Reaching a target in-plane stress in LuGe2 (Cmmm) by adjusting the biaxial strain in the (100) plane

The target is an in-plane stress of −2.98 GPa for LuGe2 (Cmmm), with a tolerance of 0.30 GPa. Runs with PBEsol in the unnamed plane-wave code are made at different values of the biaxial strain in the (100) plane until it is met. Calculations are available only at -2, -1, +1 and +2 %.

A first run at +1 % gives 1.35 GPa. The value so far is too high. It is known that more stretching needs more tensile stress. The next run therefore uses −2 %, which gives −3.05 GPa. This result is within the tolerance. No further run is needed.